# Screening crystals that contain nitrogen for a target band gap

The goal is a crystal with a band gap of 2.219 eV, within 0.090 eV, from a pool of 10 crystals that contain nitrogen. Calculations with MS2, run in VASP 6.6.1, check the candidates one by one. The atomic positions and cell shapes were taken from PBEsol relaxations done beforehand.

What is known in advance is the mean atomic mass of each candidate, given in the following table.

```
candidate	structure	mean atomic mass (u)
YAl5N6	P2/m	25.65
TaNb4N5	P-6m2	62.26
YGa3N4	Pmmm	44.26
Sc4InN5	I4/m	36.47
WMoN3F3	Cm	47.35
Si3N4	P6_3/m	20.04
ZrTi2N3	Cmmm	38.16
Ge3N4	I-43d	39.13
Sc3AlInN5	I4mm	34.67
Lu3AlN	Pm-3m	113.18
```

The search is guided by earlier results for crystals that contain nitrogen, in which a higher mean atomic mass usually came with a smaller band gap. We begin with Ge3N4. Its band gap comes out as 2.008 eV. The value is below the target, so the next choice is Sc4InN5, with a lower mean atomic mass of 36.47 u, and it gives 1.284 eV. The result for Sc4InN5 moved away from the target, against the rule of thumb, so mean atomic mass is not all that counts. The search continues. Since the result is too low, the search turns to Si3N4, whose mean atomic mass is lower at 20.04 u. Its result is 4.795 eV. If the last two results are joined by a straight line, the target falls at a mean atomic mass of roughly 32.09 u. Of the remaining crystals, Sc3AlInN5 (34.67 u) is nearest, and it yields 0.681 eV. A straight line through the last two results puts the target at a mean atomic mass of about 29.20 u. Of the crystals left, YAl5N6 comes nearest, at 25.65 u, and gives 2.219 eV. That is close enough to the target to end the search, after five runs, with this crystal.